Finding the pressure that gives KBiF6 (P4_2/mcm) the wanted band gap

Using WC in SIESTA 5.4.2, I vary the pressure until the band gap of KBiF6 (P4_2/mcm) is 2.292 eV to within 0.005 eV. For this, I am restricted to runs at 0, 2, 4 and 8 GPa.

I started at 0 GPa and got 2.356 eV. My starting point was already at the end of the range, and the result there was too high. That leaves only one direction to go, so the next run was 2 GPa, which gave 2.336 eV. The last two runs, joined by a straight line, point to about 6.4 GPa. The closest I can take is 8 GPa, which gives 2.264 eV. A straight line through the last two runs reaches the target at about 5.7 GPa. The nearest setting available is 4 GPa, which gives 2.294 eV. Good enough: the result is within tolerance, and I made four runs in total.